Screening crystals of space group C2/m for a target density

Among 12 crystals of space group C2/m, I look for one with a density of 7.98 g/cm³, within 0.30 g/cm³, calculating one candidate at a time with MACE-MPA-0 in MACE. I start from the known mean atomic mass of the candidates, listed here.

```
candidate	mean atomic mass (u)
CoNi2Pt	93
Y2Ti2O7	35
ZrTiS4	45
Zr2Ti3N5	40
Ni3Bi4	145
HfO2	70
SnPb5Se6	136
Sc2Ge3Te3Se3	84
Ta2Nb4C3	86
LaNbPb2O6	74
Sr6Si2SO	63
Mg9ZnCd2O12	29
```

The choice follows a trend from earlier results for crystals of space group C2/m: a higher mean atomic mass mostly comes with a higher density.

I start with Ta2Nb4C3, which gives 10.15 g/cm³.

The value is too high. Next is HfO2, with a lower mean atomic mass of 70 u, and it gives 7.88 g/cm³.

It falls within the tolerance, so this crystal is the one, found after two runs.